# Setting the mean nearest-neighbour distance of Nb (bcc) by varying the pressure

Calculations with MACE-MPA-0 in MACE are used to find the pressure at which the mean nearest-neighbour distance of Nb (bcc) equals 2.81 Å within 0.01 Å. Runs are restricted to 0, 3, 6, 9 and 12 GPa, and the search is confined to these settings.

First, 0 GPa: the run gives 2.87 Å. It is known that pressure usually brings the atoms closer together. Because the current value is too high, the next run used 3 GPa and obtained 2.86 Å. The result moved the right way, though not far enough. At 6 GPa, the next run gives 2.84 Å.

That moved toward the target without reaching it, so the search goes on to 9 GPa, which gives 2.83 Å. The last two runs, joined by a straight line, point to about 15.0 GPa. At 12 GPa, the nearest available setting, the result is 2.81 Å. This is within the tolerance. The search is complete after five runs.

All runs are collected in the following table in the order they were carried out.

| pressure (GPa) | mean nearest-neighbour distance (Å) |
|---|---|
| 0 | 2.87 |
| 3 | 2.86 |
| 6 | 2.84 |
| 9 | 2.83 |
| 12 | 2.81 |